The aim is to set the biaxial strain in the (0001) plane so that Cu3BiS3 (R-3) reaches a strain normal to the plane of 0.67 %, to within 0.10 %. Calculations with PET-OMAD-S+D3(BJ) in UPET are used for this. Bear in mind that the runs are limited to -1.6, -0.8, +0.8 and +1.6 %.

The first run is at +1.6 %. It gives -1.31 %. The current value is too low. It is known that a crystal that is stretched in a plane usually gets thinner across it. This points towards -0.8 %, which gives 0.70 %. This meets the target of 0.67 %. We stop here.